The aim was to find the biaxial strain in the (0001) plane at which the minimum direct gap of Ga3In9TeSe6S5 (P31m) reached 0.687 eV, within 0.030 eV. This was determined by calculations with PBEsol+D3(BJ) in GPAW 26.7.0. These calculations were performed on structures relaxed in advance with PBE+D3(BJ). Only the settings -3, -2, -1 and 0 % were accessible to the calculations.

The first run, at -3 %, gave 1.052 eV. Because the opening run sat at an extreme of the range and its result exceeded the target, the search continued from the one side left open. Setting -2 % was tried next and yielded 0.863 eV. The last two results, joined by a straight line, pointed to roughly -1.1 %. Since -1 % was the nearest available setting, the run was made there, giving 0.676 eV. The value was within the tolerance, so the search concluded after three runs.

The table below lists each of these runs in the order in which it was performed.

<table>
<tr><th>strain (%)</th><th>minimum direct gap (eV)</th></tr>
<tr><td>-3</td><td>1.052</td></tr>
<tr><td>-2</td><td>0.863</td></tr>
<tr><td>-1</td><td>0.676</td></tr>
</table>